Search among crystals that contain vanadium for a set formation energy

Which of 15 crystals that contain vanadium has a formation energy of -1.094 eV/atom, to within 0.100 eV/atom? Each candidate is calculated in turn with PBE in VASP. The candidates and their mean nearest-neighbour distance, taken from earlier calculations, are shown below.

| candidate | mean nearest-neighbour distance (Å) |
|---|---|
| V2WC3 (I4/mmm) | 2.056 |
| ZrVN2 (Pmm2) | 2.165 |
| VNi3Si8 (Cmmm) | 2.361 |
| VPbSeO2 (P4/mmm) | 2.265 |
| V6PtSi (Pm-3) | 2.422 |
| VNiRu2Si2 (Pmc2_1) | 2.447 |
| BaNb2V2O11 (R-3m) | 1.846 |
| V3Ga (P6_3/mmc) | 2.631 |
| VWAs2 (P-3m1) | 2.517 |
| VCoNi3Mo (C2) | 2.531 |
| VNiPt2Si2 (Pmc2_1) | 2.387 |
| Sr2NbVO6 (P4/mmm) | 2.154 |
| VWPC (R3m) | 2.193 |
| VInB2O6 (R-3) | 1.535 |
| HfTaNbVO8 (Cmm2) | 2.012 |

Candidates are picked using a trend seen in earlier results for crystals that contain vanadium, where a larger mean nearest-neighbour distance mostly goes with a higher formation energy.

Starting with Sr2NbVO6, the result is -2.841 eV/atom. This is too low, so a crystal with a larger mean nearest-neighbour distance is tried next: V3Ga, whose mean nearest-neighbour distance is 2.631 Å. It gives -0.094 eV/atom. A straight line through the last two results puts the target at a mean nearest-neighbour distance of about 2.457 Å. Of the candidates left, VNiRu2Si2 comes nearest (2.447 Å), and it gives -0.477 eV/atom. Drawing a straight line through the two latest results gives a mean nearest-neighbour distance of about 2.151 Å. ZrVN2, with 2.165 Å, is the nearest of those remaining and gives -1.108 eV/atom. This is the crystal being sought, so the search ends here.